# Solving for biaxial strain in the (001) plane: the volume per atom of ZrTiPb2O6 (I4/m)

We look for the biaxial strain in the (001) plane that brings the volume per atom of ZrTiPb2O6 (I4/m) to 13.549 Å³ within 0.030 Å³, using MACE-MPA-0 in MACE. Runs are possible at -1.2, 0, +1.2 and +2.4 %, and at no other setting.

The search begins at +1.2 %, which gives 13.746 Å³.
We know that stretching a crystal usually gives it more volume. With the current value too high, this points to -1.2 %, which yields 13.364 Å³.
Through the last two results, a straight line hits the target near 0.0 %. At 0 %, the nearest setting we can use, we get 13.550 Å³.
That is close enough to the target 13.549 Å³, and the search ends. It takes three runs in total.